### Target density of ZrTi2Si2Ge (Cmmm): determination of the required pressure

The pressure at which the density of ZrTi2Si2Ge (Cmmm) reaches 5.8 g/cm³ within 0.1 g/cm³ is sought. It is determined by PBE calculations with VASP 6.6.1. Only 0, 5, 10 and 15 GPa are supported as settings for new runs.

The calculation at 0 GPa yields 5.3 g/cm³.

It is known that pressure raises the density. With the current value too low, 5 GPa was therefore chosen next, and 5.6 g/cm³ was obtained.

Linear estimation from the last two runs gives about 8.3 GPa. The run is made at 10 GPa, the closest available, with the result 5.8 g/cm³.

The target of 5.8 g/cm³ is thus met within the tolerance, and the search is concluded after three runs.